This search determines the share of Zn replaced by Mg that brings the band gap of ZnSiN2 (Pna2_1) to 3.685 eV (tolerance 0.020 eV). Each run is an optB88-vdW calculation in CP2K 2026.2. The structures had been relaxed with PBE before these calculations. Runs are available only at 0, 25, 50 and 75 %.

The search starts at 50 %, where the value is 3.447 eV.

The result is below the target. To learn the direction, a run at 25 % follows, which gives 3.361 eV.

The last step went the wrong way, so the next run is on the other side, at 75 %. It gives 3.671 eV.

The result matches the target of 3.685 eV within the tolerance, so the search stops after three runs.